# How the strain along [110] under uniaxial stress changes the volume per atom of Zn2InCuS4 (I-42m)

In this example we search for a value of the strain along [110] under uniaxial stress. At that value, the volume per atom of Zn2InCuS4 (I-42m) should be 20.51 Å³, give or take 0.01 Å³. We use PET-MAD-S 1.6 in UPET for every run. Keep in mind that only a few settings are available. They are 0, +0.8, +1.6 and +2.4 %.

First we try 0 %. We obtain 20.39 Å³. The current value is too low. Here the physics helps, since stretching a crystal usually gives it more volume. The next setting is therefore +0.8 %. It gives 20.45 Å³. Let us use a straight line through the last two results. It suggests about +1.60 %. The closest setting we can run is +1.6 %. The result there is 20.51 Å³. This value lies within the tolerance. The search ends after three runs.